The search covers 14 films with (001) faces that contain germanium and stops at one whose work function is 4.34 eV, within 0.02 eV. Calculations use PBE in GPAW 26.7.0, one candidate per run. Earlier calculations provide the mean nearest-neighbour distance for the candidates as follows.

```
candidate,crystal structure,film,mean nearest-neighbour distance (Å)
Ge5Te2O8(001),–,"9 Å, Te at the surface",1.930
Ni2Ge(001),Pnma,14.5 Å,2.394
NiPd2RuGe2(001),P-4m2,19.5 Å,2.482
V2WGe6(001),C222,6.6 Å,2.568
Ge5Pb(001),C2/m,9.8 Å,2.567
PtGe(001),Pnma,9.3 Å,2.510
RuGe(001),P2_13,4.9 Å,2.413
Fe2SiGe(001),P2_1,13.8 Å,2.332
FeGe(001),P2_13,9.3 Å,2.396
AlPd3Ge2(001),–,"10 Å, Al at the surface",2.498
TiGe2(001),Fddd,11.0 Å,2.640
PdGe(001),Pnma,6.3 Å,2.511
HfVGe(001),I4/mmm,14.4 Å,2.654
NiRuSiGe(001),P2_1/m,12.9 Å,2.352
```

Earlier results for films with (001) faces that contain germanium show that those with a larger mean nearest-neighbour distance mostly have a smaller work function. The search uses this to choose the next candidate.

For Ni2Ge(001), the first candidate, the result is 4.50 eV. Too high. The next candidate, NiPd2RuGe2(001), has a larger mean nearest-neighbour distance of 2.482 Å and gives 4.64 eV. The result for NiPd2RuGe2(001) moved away from the target, against the rule of thumb, so mean nearest-neighbour distance is not all that counts. The search continues. Since the value is above the target, a crystal with a larger mean nearest-neighbour distance is chosen next. This is V2WGe6(001), at 2.568 Å, and it gives 4.35 eV. This crystal meets the target of 4.34 eV, found after three runs.